**Crystals of space group Pm-3m screened for a given heat capacity at 300 K**

The question is which of 8 crystals of space group Pm-3m has a heat capacity at 300 K of 24.67 J/(K·mol of atoms), within 0.20 J/(K·mol of atoms). The heat capacity at 300 K is calculated for one candidate at a time with PBEsol in VASP. The mean atomic mass is already known for each candidate and is listed below.

| candidate | mean atomic mass (u) |
|---|---|
| Ca3CdO4 | 37 |
| ScZr3N4 | 47 |
| ScHf3N4 | 80 |
| Sn3PbSe4 | 110 |
| CdPb3F8 | 74 |
| Mg3PbSe4 | 74 |
| Cs3RbCl4 | 78 |
| ScTi3N4 | 31 |

Earlier results for crystals of space group Pm-3m show that those with a higher mean atomic mass mostly have a higher heat capacity at 300 K. This was used to guide the choice of candidates.

The search is started with Ca3CdO4. Its heat capacity at 300 K is found to be 21.78 J/(K·mol of atoms). Since the value is too low, a higher mean atomic mass is looked for. CdPb3F8 (74 u) is chosen and gives 24.62 J/(K·mol of atoms). The target of 24.67 J/(K·mol of atoms) is met within the tolerance, so this crystal is the one that was looked for.